To find which of 11 crystals of space group P-6m2 that contain copper comes within 4.00 GPa of an elastic constant C11 of 264.18 GPa, I ran EAM in LAMMPS for one candidate at a time. Previous calculations provide the volume per atom for all candidates, as follows:

| candidate | volume per atom (Å³) |
|---|---|
| Al3Cu5 | 14.531 |
| Ni2Cu3Ag3 | 14.919 |
| CoCu2Ag | 13.318 |
| NiCu6Pt | 11.659 |
| TiTaCu2 | 14.660 |
| Co3Cu5 | 12.788 |
| Co5Cu3 | 11.437 |
| Co2CuAg | 13.020 |
| Co2NiCu | 11.266 |
| Co3Ni2Cu3 | 12.556 |
| CoCu3 | 11.753 |

Earlier results for crystals of space group P-6m2 that contain copper point to a rule that holds for most of them: a larger volume per atom goes with a lower elastic constant C11. The candidates were picked on that basis.

First candidate: Ni2Cu3Ag3, giving 144.64 GPa. Since the value is too low, the next choice is CoCu3, whose volume per atom is smaller at 11.753 Å³. The result is 226.85 GPa. The result is below the target, so I took Co2NiCu, with a smaller volume per atom of 11.266 Å³. It gives 262.75 GPa. This is the crystal in question. The search is finished after three runs.